It is to be found which of 15 crystals that contain platinum reaches a density of 8.50 g/cm³ to within 0.30 g/cm³. For this, PBE calculations in Quantum ESPRESSO 7.5 are run on one candidate at a time. The table below lists the known mean atomic mass of each candidate.

```
candidate      structure  mean atomic mass (u)
FeCo2Pt          Heusler                 92.20
CoCu6Pt            P-6m2                 79.41
CoPt                R-3m                127.01
PtIrRu2Si4            Pm                 87.72
VPt3              I4/mmm                159.05
TiPt3Si3Ge            Pm                 98.75
MgPt3N3F3             Pm                 70.86
Pt2GePb           Pmn2_1                167.50
Mg2ZnPt3            R-3m                116.54
PtIrO4              Cmmm                 75.22
Co2PdPt           P4/mmm                104.84
In2Pt       antifluorite                141.57
MnCo9PtRu           P3m1                 73.46
MnCoPdPt            Pmm2                103.84
Al4NiPt             I422                 60.28
```

In choosing candidates, use is made of earlier results for crystals that contain platinum, in which a higher density was mostly found where the mean atomic mass was higher.

A first calculation was made for Al4NiPt, giving 6.55 g/cm³. To bring the result up, a candidate with a higher mean atomic mass is needed. The next calculation is for CoCu6Pt, with a mean atomic mass of 79.41 u, and gives 10.66 g/cm³. Drawing a straight line through the last two results gives a mean atomic mass of about 69.36 u for the target. Among those left, MgPt3N3F3 (70.86 u) is nearest, and it yielded 8.43 g/cm³. The result matches the target, 8.50 g/cm³, and this crystal is accepted. The search is completed after three runs.